**Search over biaxial strain in the (001) plane for a target strain normal to the plane in Al3CoPtRu (P4mm)**

The aim here is to find the biaxial strain in the (001) plane at which Al3CoPtRu (P4mm) has a strain normal to the plane of 1.34 %, within 0.20 %. The strain normal to the plane was calculated with PET-OMat-S in UPET 0.3.1. The setting can take only the values -3, -1.5, +1.5 and +3 %, and no other values were available for the calculations.

The search begins at -3 %, with a result of 3.03 %.

Our value is too high. We know that a crystal that is stretched in a plane usually gets thinner across it, so the next setting to try is -1.5 %, and it yields 1.29 %.

The result falls within the tolerance, which completes the search after two runs.